# Biaxial strain in the (001) plane as a control on the density of ZrHfAl2Ni2 (Amm2)

The aim here is to find the biaxial strain in the (001) plane at which ZrHfAl2Ni2 (Amm2) attains a density of 7.764 g/cm³, to within 0.020 g/cm³. The density is computed with PBEsol in VASP. It should be kept in mind that the calculations were restricted to -2, -1, 0, +1 and +2 %.

At 0 %, the initial run returns 7.931 g/cm³. The current value is too high, and the physics offers a clear guide here: stretching a crystal usually lowers its density. Following this, the search turns to +1 %, where the value is 7.845 g/cm³. A linear estimate from the last two results places the target near +1.9 %. We therefore run at +2 %, the closest available setting, and obtain 7.762 g/cm³. With the result now inside the tolerance, the search ends. It required three runs in all.

The runs discussed so far are gathered below, arranged in the sequence in which they were performed.

```json
[
  {"strain (%)": 0, "density (g/cm³)": 7.931},
  {"strain (%)": 1, "density (g/cm³)": 7.845},
  {"strain (%)": 2, "density (g/cm³)": 7.762}
]
```